Which of 12 crystals that contain iodine has a density of 4.35 g/cm³, within 0.10 g/cm³? I calculate the density with PBEsol in GPAW, one candidate at a time.

The mean atomic mass of each candidate is already known and is listed below.

| candidate | structure | mean atomic mass (u) |
|---|---|---|
| KGeI3 | cubic perovskite | 98 |
| KCdI3 | cubic perovskite | 106 |
| In2Sn2IBrO6 | Fmmm | 64 |
| Cs3RbBa4I12 | Pm | 128 |
| Cs2Tl2I3Cl3 | R3m | 116 |
| TlCuI3 | P6_3/mmc | 130 |
| Ba2MgI2Cl4 | I4/mmm | 77 |
| KTlI2 | P-3m1 | 124 |
| NaPbI3 | cubic perovskite | 122 |
| CsCdI2Br | Pmmm | 116 |
| InTlI2 | P4/mmm | 143 |
| Rb3Ge3I6BrCl2 | Cm | 92 |

Earlier results on crystals that contain iodine link a higher mean atomic mass to a higher density in most cases, and I rely on that when picking candidates.

I start with Rb3Ge3I6BrCl2, whose density comes out as 4.23 g/cm³. That is too low, so I turn to a crystal with a higher mean atomic mass: KGeI3, whose mean atomic mass is 98 u. It gives 4.16 g/cm³. The result for KGeI3 moved away from the target, against the rule of thumb, so the mean atomic mass is not all that counts. I carry on with the search. Since the value is too low, I choose a crystal with a higher mean atomic mass, namely KCdI3 at 106 u. Its result is 4.39 g/cm³. That matches the target of 4.35 g/cm³, and I stop after three runs.